Among 8 films that contain oxygen, the workflow seeks one with an electron affinity within 0.1 eV of 4.9 eV, calculating the electron affinity with WC in SIESTA for one candidate at a time. The structures were relaxed beforehand with r2SCAN.

The band gap of every candidate is known from earlier calculations and is listed below.

```
candidate	crystal structure	film	band gap (eV)
MgZnO2(010)	Pmc2_1	11.2 Å	1.870
LiTaO3(11-20)	R3c	10.4 Å	3.454
ScTaO4(010)	P2/c	17.0 Å	3.952
AlInO3(11-20)	R3c	10.3 Å	1.841
Mg4ZnO5(100)	C2/m	17.2 Å	0.313
SiO2(101)	P4_12_12	8.2 Å	5.683
Sr2GaSbO6(100)	I4/m	11.0 Å	0.926
CuPbAsO4(001)	P-1	15.0 Å	1.643
```

Earlier results for films that contain oxygen indicate that those with a larger band gap mostly have a smaller electron affinity, and the search uses this.

The search starts with ScTaO4(010), whose electron affinity comes out as 2.8 eV. To raise the result, Sr2GaSbO6(100) is tried, with a smaller band gap of 0.926 eV. It gives 4.9 eV. This crystal is the one sought, and the search ends.